This section looks for the biaxial strain in the (010) plane that brings the maximum atomic spin moment of MnFe2 (Fmmm) to 2.18 μB within 0.01 μB. Each run is a PBE calculation in VASP 6.6.1. You can pick from -1.6, -0.8, 0, +0.8 and +1.6 %, and no other settings are possible for the runs.

Our starting point is 0 %, with a result of 2.15 μB. Too low so far. To see which way the value moves, we try +1.6 % and get 2.20 μB. A straight line through the last two runs reaches the target at about +0.96 %. The nearest setting available is +0.8 %, which gives 2.17 μB. The result lies within the tolerance, which completes the search.